The aim is to find the biaxial strain in the (010) plane at which the band gap of YGa4InN6 (Cm) equals 1.203 eV to within 0.020 eV. I use PBE calculations carried out with VASP 6.6.1. For this question I was limited to 0, +1.2, +2.4 and +3.6 %.

The initial run at +1.2 % gives a value of 1.338 eV.

The value so far exceeds the target. To find the right direction, I make a second run at +2.4 % and find 1.215 eV. This matches the target of 1.203 eV within the tolerance, so I stopped the search after two runs.